## Screening single layers that contain bromine for a target band gap

Among 15 single layers that contain bromine, one with a band gap of 4.396 eV (tolerance 0.100 eV) is sought. The band gap is calculated candidate by candidate using PBEsol in VASP.

Each candidate's mean nearest-neighbour distance is already known from earlier work and is given in the table below.

```
candidate   mean nearest-neighbour distance (Å)
MgFeBr3Cl                                  2.54
SnBr2                                      2.98
BaIBr                                      3.27
MnCdBrCl3                                  2.57
AlGa3P2Br2                                 2.45
InBiBr6                                    2.71
ZnGeBr6                                    2.50
CoBr2                                      2.53
Ge4I5Br3                                   2.86
TaAsBr                                     2.59
Na2ReBr6                                   2.61
ZnCuAsBr                                   2.40
CoPd5Br2                                   2.64
GaFeBr2O2                                  2.11
CoNiBr4                                    2.50
```

For single layers that contain bromine, previous results suggest that the band gap is mostly larger when the mean nearest-neighbour distance is larger, and the candidates are chosen with this in mind.

The first calculation, for SnBr2, gives a band gap of 2.078 eV. Since this lies below the target, the next candidate is BaIBr, with a larger mean nearest-neighbour distance of 3.27 Å. It gives 4.461 eV. This is the crystal being sought, so the search ends here.